Which of 14 crystals of space group Immm that contain carbon has a lattice parameter b of 4.45 Å, within 0.02 Å? To find out, I calculated the lattice parameter b for one candidate at a time. I used PET-OMat-S in UPET. The table below shows the known mean atomic mass of each candidate.

```
candidate  mean atomic mass (u)
V3CN2                        32
Sc3CoC4                      30
Ti2VC3                       30
Ti2VCN2                      31
Sc3RuC4                      35
HfV2C3                       53
Zr2HfCN2                     67
Zr2VC3                       45
Zr2TiC3                      44
ZrTa2C3                      82
HfNb2C3                      67
Nb3CN2                       53
HfTa2C3                      96
Cr3CN2                       33
```

The choice of candidate follows earlier results. For crystals of space group Immm that contain carbon, the mean atomic mass and the lattice parameter b mostly rise together.

1. The search begins with ZrTa2C3. Its lattice parameter b is 4.55 Å.
2. The value lies above the target. A crystal with a lower mean atomic mass is therefore next. This is Zr2HfCN2, at 67 u. The result is 4.61 Å.
3. For Zr2HfCN2, the value went further from the target. This does not fit the rule of thumb. The mean atomic mass alone does not decide the result. I continued the search. Since the value is too high, the search moves to a lower mean atomic mass. The next candidate is Zr2VC3, with 45 u. It gives 4.57 Å.
4. The last result is above the target. So I looked for a lower mean atomic mass. Ti2VCN2 has a mean atomic mass of 31 u and gives 4.19 Å.
5. A linear estimate from the last two results gives a mean atomic mass of about 41 u. The closest remaining candidate is Zr2TiC3, at 44 u. Its result is 4.61 Å.
6. I drew a straight line through the last two results. It meets the target at a mean atomic mass of roughly 39 u. Sc3RuC4 is nearest to this, with 35 u, and gives 4.46 Å.

The target of 4.45 Å is met within the tolerance. The search over crystals took six runs.